A search was made for the biaxial strain in the (001) plane at which the mean nearest-neighbour distance of Ca2ZnN2 (I4/mmm) equals 2.0723 Å to within 0.0008 Å, using PBE as implemented in SIESTA. Only the settings 0, +0.8, +1.6 and +2.4 % can be examined, as the runs are restricted to these values.

At 0 %, the initial run yields 2.0787 Å.

With the first run placed at one end of the range of settings and its result too high, the remaining candidates all lay on one side, and the following run, at +0.8 %, gave 2.0729 Å. This is close enough to the target of 2.0723 Å, and the search ended after two runs.